We looked for the number of layers at which the minimum direct gap of CdCl2 (R-3m) comes to 3.688 eV, give or take 0.020 eV. All runs were done with LDA in GPAW. Before these calculations, all structures had been relaxed with PBE+D3(BJ). The available runs cover 1, 2, 3 and 5 layers, and nothing in between or beyond.

The search begins at 3 layers, with a result of 3.339 eV. That is too low, and one run doesn't show which way to go, so a second run follows at 1 layer. It gives 3.674 eV. This is close enough to the target of 3.688 eV, and the search ends after two runs.